This search looks for the biaxial strain in the (0001) plane that gives Co (hcp) a Fermi velocity of 3.376 ×10⁵ m/s. The tolerance is 0.007 ×10⁵ m/s. Each run uses PBE in FLEUR. Only -4.5, -3, -1.5 and 0 % can be used. Other settings are not available for runs.

The search starts at 0 %. The result is 3.361 ×10⁵ m/s. Run one sat at the edge of the available settings. It came out too low. The remaining candidates all lie on one side. Next is -3 %. Its value is 3.445 ×10⁵ m/s. The target falls between the values at -3 % and 0 %. The next run goes in between, at -1.5 %. The result is 3.398 ×10⁵ m/s. -1.5 % and 0 % are neighbouring settings. The target of 3.376 ×10⁵ m/s lies between their results. Neither result is within the tolerance. The closest is 0 %, at 3.361 ×10⁵ m/s. A straight line between the two results reaches the target at about -0.6 %.